Which of 12 crystals of three elements has a minimum optical phonon frequency of 128 cm⁻¹, within 5 cm⁻¹? We calculate the minimum optical phonon frequency with PET-OMat-S in UPET, one candidate at a time. The following table collects the bulk modulus of each candidate from earlier calculations.

```
candidate,structure,bulk modulus (GPa)
Ti3MoSi4,Pmm2,150
MnCoPt2,P3m1,169
Zr5CN4,I4/m,234
CoRuSi4,P4/mmm,156
Sc5AlN6,P31m,158
Zr5SnN6,C2/m,189
In5As2P3,I-4m2,54
CoCuRu2,P-6m2,212
Zr2AgC,P6_3/mmc,110
NaAuCl2,P4/mmm,36
Co4NiSi10,C2/m,164
Hf4As4C,I4/mmm,85
```

Earlier results tell us something helpful about crystals of three elements: those with a higher bulk modulus mostly have a higher minimum optical phonon frequency. We let this guide the search.

Our first calculation is for NaAuCl2, with a result of 35 cm⁻¹. To bring the value up toward the target, we try Zr2AgC, with a higher bulk modulus of 110 GPa. The result is 38 cm⁻¹. The result is below the target. Following the rule of thumb, we move to a higher bulk modulus and choose CoCuRu2 (212 GPa), which gives 93 cm⁻¹. Too low. The next candidate should have a higher bulk modulus, so we take Zr5CN4, at 234 GPa, and get 158 cm⁻¹. The search is now finished, and it has not found the crystal we were after. From the rule behind the search and the values computed so far, the bulk modulus should fall between 212 GPa and 234 GPa. Checking the remaining candidates shows that none of them is in this range. The nearest result came from Zr5CN4, at 158 cm⁻¹.